Searching among films that contain aluminium for a wanted electron affinity

There are 9 films that contain aluminium to choose from. The target is an electron affinity of 2.9 eV, with a tolerance of 0.1 eV. The candidates are calculated one after another with PBEsol in GPAW 26.7.0. These calculations start from structures that had already been relaxed with PBE. The table below lists the band gap of each candidate. These values come from earlier calculations.

| candidate | crystal structure | film | band gap (eV) |
|---|---|---|---|
| Al8SiGeC4(11-20) | – | 7 Å, Ge at the surface | 0.25 |
| Al2GaSb2As(11-20) | P3m1 | 4.3 Å | 1.55 |
| AlN(11-20) | – | 11 Å, Al at the surface | 2.94 |
| GaAlN2(010) | Pmc2_1 | 5.5 Å | 2.18 |
| AlGaInN3(100) | – | 10 Å, Ga at the surface | 1.03 |
| AlSb(110) | zinc blende | 8.8 Å | 0.75 |
| AlB2P3(11-20) | P3m1 | 3.4 Å | 1.47 |
| Al2GaSb3(11-20) | P3m1 | 8.8 Å | 0.76 |
| Al5Ga3In2N10(11-20) | – | 8 Å, In at the surface | 1.25 |

We use a trend to guide the search. For films that contain aluminium, earlier results link a larger band gap to a smaller electron affinity in most cases.

I started with AlSb(110). The calculation gives 4.2 eV.

Since the value is too high, the search moves to a larger band gap. The next candidate is AlN(11-20), with 2.94 eV. It gives 2.9 eV.

The target of 2.9 eV is met within the tolerance. The search over crystals took two runs.